### Candidates with a given elastic constant C44 from crystals of two elements

Using optB88-vdW in CP2K, the elastic constant C44 is calculated candidate by candidate until one of the 8 crystals of two elements comes within 6.00 GPa of 64.70 GPa.

Each candidate's volume per atom comes from earlier calculations and is shown in the following table.

\begin{tabular}{lr}
\hline
candidate & volume per atom (Å³) \\
\hline
WP (WC type) & 14.8 \\
TaP (WC type) & 16.0 \\
TaAs (I4\_1md) & 17.8 \\
CaS (rock salt) & 23.1 \\
LaS (rock salt) & 25.6 \\
CdAg (CsCl type) & 19.8 \\
HfS2 (P6\_3mc) & 22.5 \\
YIn3 (Cu3Au type) & 25.2 \\
\hline
\end{tabular}

Guided by earlier results for crystals of two elements, the search assumes that a larger volume per atom mostly means a lower elastic constant C44. The search begins with WP, which gives 166.58 GPa. With the result too high, CdAg follows, having a larger volume per atom of 19.8 Å³. It gives 42.44 GPa. The last two results, joined by a straight line, point to a volume per atom near 18.9 Å³. Next is TaAs, whose volume per atom of 17.8 Å³ is the closest remaining. The result is 82.36 GPa. Outcome of the search: no match. From the guiding rule and the results so far, the volume per atom sought is between 17.8 Å³ and 19.8 Å³. Among the candidates that remain untried, none has a value in this range. Of all the computed crystals, TaAs came closest, at 82.36 GPa.